The task is to find the biaxial strain in the (001) plane that gives TiNb3CN3 (P4/mmm) a density of 7.18 g/cm³, to within 0.02 g/cm³. The density is calculated with PET-OMat-S in UPET 0.3.1. Runs are possible at -2, -1, 0, +1 and +2 % and at no other setting.

The search starts at 0 %, where the value is 7.29 g/cm³. The current value is too high. Since stretching a crystal usually lowers its density, the setting should move accordingly. The next run uses +2 %. Its value is 7.07 g/cm³.

A linear estimate from the last two runs puts the target near +1.0 %. We run at +1 %, the closest available setting, and obtain 7.18 g/cm³. The tolerance is satisfied. The search therefore ends.